We look among 8 crystals of space group C2 that contain selenium for one with a bulk modulus of 34.44 GPa, within 2.00 GPa. The bulk modulus is calculated for one candidate at a time, with r2SCAN in the unnamed plane-wave code.

Known values of mean nearest-neighbour distance from earlier calculations:

| candidate | mean nearest-neighbour distance (Å) |
|---|---|
| In2Cu2Se3S | 2.40 |
| Ga4Cu2P2Se3S | 2.34 |
| In2Cu2SeS3 | 2.37 |
| In2Ag2SeS3 | 2.51 |
| In2Au2SeS3 | 2.40 |
| Ga4Cu2P2SeS3 | 2.32 |
| MgGa2Te2Se2 | 2.51 |
| Ge3SnSe8 | 2.38 |

In earlier results for crystals of space group C2 that contain selenium, a lower bulk modulus mostly comes with a larger mean nearest-neighbour distance. Candidates are chosen with this in mind.

A first calculation, for Ga4Cu2P2SeS3, gives 83.09 GPa. This is too high, so a crystal with a larger mean nearest-neighbour distance is next: MgGa2Te2Se2, with 2.51 Å. It gives 34.09 GPa. This is the crystal sought. In total, two runs were made.